I searched for the strain along [001] under uniaxial stress at which the band gap of HfO2 (P4_2/nmc) is 6.101 eV, give or take 0.010 eV, using G0W0@PBE in ABINIT. Relaxation of the structures was done earlier, with PBEsol. For the setting itself, the options are limited to -2, -1, 0, +1 and +2 %.

I started at 0 %, which gave 6.269 eV. Too high, but with only one run I couldn't tell which way to move. A second run at +2 % gave 6.291 eV. That went the wrong way, so I tried -2 %, on the other side. It gave 6.099 eV. With that, the target of 6.101 eV is met within the tolerance, and the search is done. An interpolation between the runs places exactly 6.101 eV at about -1.98 %.